The aim of this series is to determine at which shear strain between [11-20] and [1-100] the mean nearest-neighbour distance of Te (P3_121) reaches 2.829 Å, within 0.001 Å. Calculations with r2SCAN in VASP are used to answer this. The available settings are limited to 0, +1.8, +3.6 and +5.4 %, and calculations at intermediate values are not possible.

The initial run was made at 0 % and produced 2.834 Å.

The first run used the setting at one end of the range, and its value came out too high. That leaves only the settings on one side, so +1.8 % is tried next. It gives 2.832 Å.

The last step went in the right direction but not far enough, so the next run was made further on, at +3.6 %. It gave 2.829 Å.

The tolerance is met, and the search is accordingly closed.